Target Fermi velocity of NbMoN2 (P-3m1) and the corresponding pressure

For NbMoN2 (P-3m1), the pressure that brings the Fermi velocity to 6.219 ×10⁵ m/s within 0.010 ×10⁵ m/s was sought through calculations with r2SCAN in VASP. Runs are restricted to the settings 0, 5, 10 and 15 GPa.

A first run was made at 0 GPa and gave 6.124 ×10⁵ m/s. With the first run placed at the end of the range and its value found to be too low, the settings on one side were excluded. The calculation at 10 GPa followed and gave 6.308 ×10⁵ m/s. According to a straight line through the two latest results, the target lies at about 5.2 GPa. At 5 GPa, the nearest possible setting, 6.219 ×10⁵ m/s was obtained. This lies within the tolerance, and the search was ended after three runs.